# Tuning the density of TiAlCu2 (Heusler) by pressure

This search determines the pressure that gives TiAlCu2 (Heusler) a density of 6.40 g/cm³ within 0.03 g/cm³. Each run is an r2SCAN calculation in GPAW. Only the following settings can be computed: 0, 4, 8 and 16 GPa.

The initial run is at 0 GPa. It gives 6.24 g/cm³.

The next run uses 8 GPa and gives 6.55 g/cm³. It was chosen because the value so far is too low and pressure raises the density.

A linear estimate based on the last two runs gives roughly 4.1 GPa. The next run uses 4 GPa, nearest to that, and yields 6.40 g/cm³.

This run is within the tolerance. No further settings are tried.